For PbSe (rock salt), the pressure is varied until the density reaches 8.67 g/cm³ within 0.04 g/cm³. All runs use PBEsol in VASP 6.6.1. The workflow accepts 0, 2, 4 and 6 GPa as settings and no others.

A first calculation at 0 GPa gives 8.36 g/cm³. 2 GPa is chosen next because the value is too low and pressure raises the density. The calculation returns 8.65 g/cm³. The target of 8.67 g/cm³ is met within the tolerance after two runs.